**Determination of the biaxial strain in the (11-20) plane at which TaSi2C3 (P3m1) attains a target density**

The aim was to find the biaxial strain in the (11-20) plane for which the density of TaSi2C3 (P3m1) equals 6.454 g/cm³ to within 0.007 g/cm³. To this end, PBE calculations were run with VASP. Runs are available at -0.5, 0, +0.5 and +1 % only.

The search was started at 0 %. The result was 6.411 g/cm³. A value that is too low has been obtained up to this point. Since stretching a crystal usually lowers its density, the setting -0.5 % is selected next, and the result is 6.459 g/cm³. The target of 6.454 g/cm³ is thus met within the tolerance, and the search is ended after two runs.